At which strain along [1-100] under uniaxial stress does the effective hole mass of K2BrClO6 (R3m) reach 2.290 mₑ, within 0.020 mₑ? Calculations with LDA in CP2K answer this. Before these calculations, the structures had been relaxed with PBEsol. We are restricted to runs at 0, +1.2, +2.4 and +3.6 %.

At 0 %, the first calculation gives 2.169 mₑ. Next comes +1.2 %, which gives 2.294 mₑ. It is chosen because the first run, made at the extreme setting, gave a value that was too low, so only settings on the opposite side are left to try. This meets the target of 2.290 mₑ within the tolerance, and the search ends.